### Target elastic constant C11 for Al3InO6 (R3): a scan over share of Al replaced by Ga

The target is an elastic constant C11 of 331.5 GPa for Al3InO6 (R3), with a tolerance of 3.0 GPa. The setting varied is the share of Al replaced by Ga. Each run uses SevenNet-l3i5 in SevenNet 0.13.0. Runs were possible only at the settings 0, 33.3, 66.7 and 100 %.

Run one is at 100 %, with a result of 316.9 GPa. Since the first setting lies at one end of the range, a result that is too low leaves only one side open. The search moves to 33.3 %. This run gives 367.4 GPa. The last two runs suggest, on a straight line, a setting of about 81 %. The closest available choice is 66.7 %, which gives 332.5 GPa. This is close enough to the target value of 331.5 GPa. The search therefore ends.